**Setting the volume per atom of GaInP2 (P3m1) by strain along [0001] under uniaxial stress**

Which strain along [0001] under uniaxial stress gives GaInP2 (P3m1) a volume per atom of 22.615 Å³? A deviation of up to 0.010 Å³ is accepted. The volume per atom is calculated with PBEsol in VASP. Runs are possible only at -1, -0.5, 0, +0.5 and +1 %.

At 0 %, the result is 22.680 Å³. Current value: too high. Because stretching a crystal usually gives it more volume, we move to -1 %. Result: 22.551 Å³. The linear estimate from the last two runs is about -0.50 %. We take -0.5 %, the nearest available, and obtain 22.615 Å³. That is within the tolerance, so no further run is needed. Total: three runs.

Here are all the runs, in the order they were done.

```
strain (%)	volume per atom (Å³)
0	22.680
-1	22.551
-0.5	22.615
```